# The biaxial strain in the (0001) plane at which TaWN2 (P3m1) attains a given strain normal to the plane

For TaWN2 (P3m1), the aim is a strain normal to the plane of -0.7 %, within 0.1 %, by adjusting the biaxial strain in the (0001) plane. Each run is calculated with PBEsol in SIESTA. No settings other than -1.6, -0.8, +0.8 and +1.6 % were accessible to the calculations.

At -0.8 %, the first run yields 0.7 %.

The result is too high, and because a crystal that is stretched in a plane usually gets thinner across it, the search moves to +1.6 %, where the value is -1.5 %.

Drawn through the last two runs, a straight line meets the target at about +0.73 %. The next run is at +0.8 %, the nearest setting, and gives -0.7 %.

This lies within the tolerance, and the search ends after three runs.